Matching a required maximum atomic spin moment among crystals that contain antimony

Among 12 crystals that contain antimony, one with a maximum atomic spin moment of 3.755 μB, within 0.100 μB, is sought. Calculations use PBEsol in VASP, one candidate per run. Structural relaxation was done separately, with PBE, before these runs.

Earlier calculations give the density of states near the Fermi level for each candidate:

| candidate | structure | DOS within 0.2 eV of the Fermi level (states/eV per atom) |
|---|---|---|
| Mn3Ni3SbP2 | P-6 | 0.73 |
| FeSb2 | Pnnm | 0.87 |
| CrSbPO | P4/nmm | 0.48 |
| Mn2CdSb | P-6m2 | 0.89 |
| Co6PbSb | P4/mmm | 1.65 |
| Mn2CoPdSb2 | R3m | 0.47 |
| BaMnSb2 | I4/mmm | 0.81 |
| CrAlCuSb | P2_1 | 0.56 |
| Mn3Pt3SbP2 | P-6 | 0.50 |
| CoAgSnSb | Pmn2_1 | 0.65 |
| Mn2CoAgSb2 | R3m | 0.34 |
| GaFe2Sb | P2_1 | 0.95 |

For crystals that contain antimony, earlier results link a higher density of states near the Fermi level to a smaller maximum atomic spin moment in most cases. This trend guides which candidate comes next.

Candidate one, Mn3Pt3SbP2, yields 3.589 μB. To raise the value, Mn2CoPdSb2 (density of states near the Fermi level 0.47 states/eV per atom, so lower) is tried: 3.635 μB. Mn2CoAgSb2 follows, chosen for its lower density of states near the Fermi level of 0.34 states/eV per atom. Result: 3.808 μB. That meets the target within the tolerance. This crystal is the one sought, and the search ends here.